Among 13 crystals of space group C2/m, the aim is to find one whose mean nearest-neighbour distance equals 2.33 Å to within 0.04 Å. Candidates are calculated one after another with PET-MAD-S 1.6 in UPET. The mean atomic mass of each candidate is already known and is listed below.

```
candidate	mean atomic mass (u)
Ge8Se5S3	67.0
NbWSi4	64.8
Y2ScAlGa4N8	40.0
NaAg4Cl5	63.2
TaWSi2Ge2	94.4
Hf2Ti6CN3	58.2
Sc2Al3GaIn2N8	36.4
SiGeSn2	84.5
LuTiClO3	51.0
Te	127.6
AlWS4	56.5
Pb4Te2SeS	149.4
AgAu4	179.2
```

Within crystals of space group C2/m, earlier results link a higher mean atomic mass to a larger mean nearest-neighbour distance in most cases. The candidates are chosen accordingly.

Starting with Y2ScAlGa4N8, the mean nearest-neighbour distance is found to be 2.11 Å. The result lies below the target. The search therefore moves to NaAg4Cl5, whose mean atomic mass is higher at 63.2 u, and obtains 2.78 Å. A straight line through the previous two results reaches the target at a mean atomic mass of about 47.6 u. Calculating LuTiClO3, the closest remaining candidate at 51.0 u, gives 2.07 Å. The last two results, joined by a straight line, point to a mean atomic mass of about 55.5 u. AlWS4, with 56.5 u, is the closest remaining candidate and gives 2.31 Å. This crystal fulfils the condition, which concludes the search.